Which biaxial strain in the (001) plane brings the density of Nb2AsP (Imm2) to 7.08 g/cm³, give or take 0.01 g/cm³? The answer comes from RPBE calculations in SIESTA. The data set covers -1, 0, +1 and +2 % and no intermediate settings.

The search opens with a run at 0 %, which gives 7.02 g/cm³. So far the result is too low, and stretching a crystal usually lowers its density. This points to -1 % as the next setting. It gives 7.09 g/cm³. That result is close enough to 7.08 g/cm³, and the search stops after two runs.